There are 11 crystals that contain aluminium to choose from. We want one with an effective hole mass of 1.16 mₑ, give or take 0.04 mₑ. We calculate one candidate at a time with PBEsol in VASP.

For each candidate, the band gap is already known from earlier calculations. The table shows these values.

```
candidate,band gap (eV)
AlGa7As5P3 (Cm),0.9
AlGaIn2SeS3 (Pm),1.1
ScAl3Ga4O12 (R3),4.0
MnAl4HgSe8 (F-43m),0.6
GaAlN2 (P-6m2),1.9
Al4Ga2As5P (Cm),1.0
Y2AlGaO6 (P-6m2),2.9
AlCuGeSe4 (I-4),1.0
LaAl2BiO6 (P4_2/mcm),2.8
Y2Sc2Al3N7 (Cm),0.9
Al3Ga2InP6 (Pm),1.4
```

I used a trend from earlier results for crystals that contain aluminium. In these, a larger band gap mostly comes with a larger effective hole mass.

The first candidate is LaAl2BiO6. Its effective hole mass comes out as 1.03 mₑ. That value is too low. We move to a larger band gap and take Y2AlGaO6, whose band gap is 2.9 eV. The result is 1.15 mₑ. With 1.15 mₑ, Y2AlGaO6 meets the target. The search took two runs in total.